This search goes through 11 crystals that contain indium looking for a maximum zone-centre phonon frequency without LO shift of 354 cm⁻¹ (tolerance 20 cm⁻¹). Each candidate is calculated on its own, using PBEsol in the unnamed plane-wave code.

Each candidate's volume per atom is known from previous calculations and listed below.

```
candidate  structure  volume per atom (Å³)
ZnIn2Se4         I-4                 26.46
Al5InP6         Pmm2                 21.19
InN             Pa-3                 14.35
BeInN           Cmce                 13.16
ScAl2InN4       P3m1                 12.59
InCu7O4         C2/m                 13.87
In7As6P          R3m                 27.79
Ga2InN3        I-4m2                 12.64
InCuAuSb        P3m1                 20.27
Al2In2P3N       Pmm2                 19.77
GaIn3P4           Cm                 23.99
```

Earlier work on crystals that contain indium suggests a rule of thumb: where the volume per atom is larger, the maximum zone-centre phonon frequency without LO shift is mostly lower. We follow it here.

We started with ZnIn2Se4. Its maximum zone-centre phonon frequency without LO shift comes out at 216 cm⁻¹.

Too low, so we chose GaIn3P4, with a smaller volume per atom of 23.99 Å³. It gives 352 cm⁻¹.

So this crystal is the one the search was after. Done after two runs.